# Searching crystals that contain yttrium for a target minimum direct gap

I look among 9 crystals that contain yttrium for one with a minimum direct gap of 1.0 eV within 0.1 eV, calculating each candidate in turn with r2SCAN in GPAW 26.7.0.

The formation energy of each candidate is known from earlier calculations and is listed below.

| candidate | formation energy (eV/atom) |
|---|---|
| YVS4 (I4_1/amd) | -1.4727 |
| YTaPb2O6 (Pmm2) | -2.5198 |
| YScAlN3 (P3m1) | -1.6852 |
| YScAlN3 (Cm) | -1.6717 |
| YScAlN3 (Pm) | -1.6519 |
| YNbCd2O6 (Cc) | -2.4286 |
| Y4Ti3SnO14 (R-3m) | -3.4506 |
| CaY2Se4 (spinel) | -2.1947 |
| LuYAl2O6 (I-42m) | -3.5364 |

In earlier results for crystals that contain yttrium, the minimum direct gap mostly falls as the formation energy rises, so a higher formation energy points to a smaller minimum direct gap. I picked candidates on that basis.

YScAlN3 (Cm) comes first, and its minimum direct gap is 1.3 eV. Since the value is above the target, I choose YVS4, whose formation energy is higher at -1.4727 eV/atom. Its result is 0.9 eV. So this crystal is the one I was looking for, found after two runs.